Among 8 crystals that contain bismuth, the aim is to find a crystal with an effective hole mass of 0.85 mₑ, within 0.03 mₑ. The calculations use GLLB-SC in GPAW and treat one candidate at a time. Structural relaxation had been done earlier, with PBE+D3(BJ). For each candidate, the minimum direct gap is already known from earlier calculations and is given below.

```
candidate    structure  minimum direct gap (eV)
PbBi4Te7         P-3m1                     0.70
Bi3SbTe4Se2         Cm                     0.67
BiSeCl            Pnma                     3.02
Bi2Te2Se           R3m                     0.85
BiSbI6            P312                     2.95
BiSBr             Pnma                     3.43
BiAsTeSe2          R3m                     0.85
Bi3SbTe3S3          Pm                     0.63
```

In earlier results for crystals that contain bismuth, a larger effective hole mass is mostly found together with a larger minimum direct gap. This helps in picking the next candidate.

The first candidate is BiAsTeSe2, and its effective hole mass comes out as 0.17 mₑ. The result lies below the target. The next candidate therefore has a larger minimum direct gap: BiSeCl, at 3.02 eV, which gives 1.27 mₑ. With the value too high, a candidate with a smaller minimum direct gap follows. BiSbI6, whose minimum direct gap is 2.95 eV, gives 0.84 mₑ. This crystal is the one that was looked for, and the search ends after three runs.